Which uniaxial strain along z gives MgB2 (P6/mmm) a volume per atom of 9.35 Å³, within 0.02 Å³? Runs with PBEsol in the unnamed plane-wave code settle the question. Calculations are available only at the following settings: -3, -2.5, -2, -1.5, -1, -0.5, 0, +0.5, +1, +1.5, +2, +2.5 and +3 %.

The first run, at −1 %, gives 9.38 Å³. Because stretching a crystal usually gives it more volume and the value so far is too high, −2 % is the setting to try next. It gives 9.29 Å³. By a linear estimate, the target lies at about −1.33 %. The next run uses the nearest available setting, −1.5 %, and gives 9.34 Å³. The value falls inside the tolerance around the target, 9.35 Å³, and the search ends.